Which of 15 crystals with the Heusler structure has a maximum zone-centre phonon frequency without LO shift of 82.21 cm⁻¹, within 8.00 cm⁻¹? I calculate the maximum zone-centre phonon frequency without LO shift with PBE in GPAW, one candidate at a time.

Below, the candidates are listed with their known mean atomic mass.

| candidate | mean atomic mass (u) |
|---|---|
| Li2MgPb | 61 |
| LiGa2Pd | 63 |
| Ba2AgSb | 126 |
| ZnCo2Ge | 64 |
| Mg2AgAu | 88 |
| MnFe2Ge | 60 |
| Al2AgPd | 67 |
| Li2AlIn | 39 |
| Li2AlAg | 37 |
| MgSc2Tl | 80 |
| LiGa2Ir | 85 |
| CdFeCo2 | 72 |
| Al2CoPt | 77 |
| Li2LaGa | 56 |
| ScAuHg2 | 161 |

Among crystals with the Heusler structure, those with a higher mean atomic mass have mostly shown a lower maximum zone-centre phonon frequency without LO shift in earlier results. I relied on this when selecting candidates.

I start with CdFeCo2, whose maximum zone-centre phonon frequency without LO shift comes out at 235.93 cm⁻¹. That is too high, so I take a crystal with a higher mean atomic mass next: Ba2AgSb, with 126 u. It gives 86.75 cm⁻¹. It matches the target of 82.21 cm⁻¹, so the search ends with this crystal.